This section reports on a search for the biaxial strain in the (0001) plane at which AlGaSbAs (R3m) attains a minimum direct gap of 0.378 eV, with a tolerance of 0.007 eV. All runs use PBE+D3(BJ) in GPAW. Structural relaxation had been carried out in advance with PBEsol, and the resulting geometries were used as given. Runs are possible at -3, -1.5, 0 and +1.5 % and at no other settings.

The initial run was made at −3 % and produced 0.511 eV.

The first run used the setting at one end of the range, and its value came out too high. That leaves only the settings on one side, so 0 % is tried next. It gives 0.443 eV.

The direction of the last step was correct, but its size was not sufficient. Proceeding further to +1.5 % gave 0.373 eV.

This lies within the tolerance of the target, and the search is concluded after three runs.